Choosing the pressure that gives ZrH2 (I4/mmm) a wanted lattice parameter c

At which pressure does the lattice parameter c of ZrH2 (I4/mmm) come to 4.1845 Å, within 0.0100 Å? This is answered with calculations in VASP, using PBEsol. Runs can be carried out at 0, 5, 10 and 15 GPa and at no other settings.

The search starts at 0 GPa. The result is 4.3322 Å.

The current value is too high. From physics, pressure usually shortens the lattice parameters. The search therefore moves to 10 GPa. This run gives 4.1795 Å. The result lies within the tolerance. The search took two runs in total.